The question was at which biaxial strain in the (001) plane the maximum atomic spin moment of NaCrO2 (C2/m) would come to 2.847 μB, with a tolerance of 0.007 μB. Calculations with LDA in CP2K were used to answer it. Before these calculations, the structures were relaxed with PBEsol. The available settings were -4.5, -3, -1.5 and 0 %, and no runs were made at other values.

The search began with a run at 0 % and a result of 2.886 μB. The opening run sat at one end of the range of settings, and its result was too high. That left settings on one side only, and the run at -1.5 % that followed gave 2.845 μB. This was close enough to the target, and we stopped the search at that point. From interpolation between the runs, the setting for exactly 2.847 μB was estimated at about -1.43 %.